The aim was to find, among 13 crystals that contain aluminium, one whose band gap is 1.78 eV to within 0.20 eV, calculating candidates one after another with PBE0@PBE in GPAW. Each structure was first relaxed with PBE, and these calculations started from the result.

For each candidate the mean atomic mass was known beforehand, as the table shows.

| candidate | mean atomic mass (u) |
|---|---|
| AlGa2P3 (P3m1) | 43 |
| MgAlInO4 (R3m) | 33 |
| AlIn2N3 (I-4m2) | 50 |
| AlAgSe2 (I-42d) | 73 |
| Al6GaBP8 (P-42m) | 31 |
| MgHfAl2O6 (R32) | 35 |
| AlInP2 (R3m) | 51 |
| Al2SbAs (P-4m2) | 63 |
| Li3Al2GaO6 (P31m) | 20 |
| AlIn2N3 (P-3m1) | 50 |
| Mg2Al2GaInO8 (Pm) | 30 |
| YAlO3 (C2/m) | 33 |
| Al2GeSnO6 (R3) | 34 |

Among crystals that contain aluminium, a higher mean atomic mass has mostly gone with a smaller band gap in earlier results, and this guides which candidate to try.

A first calculation for Mg2Al2GaInO8 yields a band gap of 4.94 eV.

Since the result is too high, we chose Al2SbAs, whose mean atomic mass is higher at 63 u, and obtained 1.88 eV.

This lies within the tolerance around the target of 1.78 eV, so this crystal is the one sought, found after two runs.